This search addresses the thickness of a film with (11-20) faces at which AlInSbAs (P3m1) attains an ionisation energy of 5.029 eV (tolerance 0.020 eV), using the unnamed code at the r2SCAN+D3(BJ)-ATM level. The accessible settings were limited to 6.6, 10.9, 15.3 and 19.7 Å, and no intermediate values were considered.

A value of 5.202 eV results from the initial calculation at 10.9 Å. The result is too high. Since a single run does not indicate which direction to take, a further calculation at 6.6 Å is made, yielding 5.330 eV. Since the previous step increased the deviation, a run on the opposite side, at 15.3 Å, is performed and gives 5.083 eV. Proceeding further in the same direction, a calculation at 19.7 Å is performed and gives 5.022 eV. This result is within the tolerance, so the search was concluded.